## Finding the pressure that gives AlB7N8 (Cm) the wanted minimum direct gap

The goal is to find the pressure at which the minimum direct gap for AlB7N8 (Cm) comes to 4.192 eV, within 0.010 eV. I ran GLLB-SC calculations in GPAW at several settings. The crystal structures were relaxed beforehand with a different method, r2SCAN+D3(BJ). Only 0, 1, 2 and 4 GPa are available as settings for the runs, so intermediate values can't be checked directly.

I started at 1 GPa and got 4.266 eV. The value is above the target, but a single run doesn't show the direction. A second run at 0 GPa gives 4.363 eV. A straight-line fit to the last two runs points to about 1.8 GPa. The nearest setting is 2 GPa, with a result of 4.186 eV. That's within the tolerance, so the search is done.